Tuning the lattice parameter c of AlAsO4 (I-4) through the share of As replaced by P

For AlAsO4 (I-4), I determine with MACE-MPA-0+D3(BJ) calculations in MACE 0.3.16 the share of As replaced by P at which the lattice parameter c comes to 7.57 Å within 0.01 Å. For this question I was limited to 0, 25, 50, 75 and 100 %.

The initial run at 50 % gives a value of 7.50 Å. The value lies below the target. With only one point I cannot tell the direction, so I try 100 % next and obtain 7.38 Å. From a linear estimate based on the last two runs, I expect the target near 21 %. I run the closest available setting, 25 %, and obtain 7.57 Å. The result agrees with 7.57 Å within the tolerance, which concluded the search. In total I made three runs.

For completeness, I list every run in the sequence in which it was carried out.

<table>
<tr><th>share replaced (%)</th><th>c (Å)</th></tr>
<tr><td>50</td><td>7.50</td></tr>
<tr><td>100</td><td>7.38</td></tr>
<tr><td>25</td><td>7.57</td></tr>
</table>